We look for the biaxial strain in its plane at which MgSnP2S6 (single layer) has an electron affinity of 3.656 eV, within 0.009 eV, and run PBEsol calculations in SIESTA to find it. We relax the crystal structures with r2SCAN before these calculations. The workflow accepts only -1.6, -0.8, 0, +0.8 and +1.6 % as settings, so the answer has to come from this list.

We start at 0 % and get 3.741 eV. This is too high, and one run does not show which way to go, so we try −0.8 % next. It gives 3.700 eV. A straight line through the last two runs reaches the target at about −1.66 %. The nearest available setting is −1.6 %, which gives 3.660 eV. That is within the tolerance, so no further runs are needed.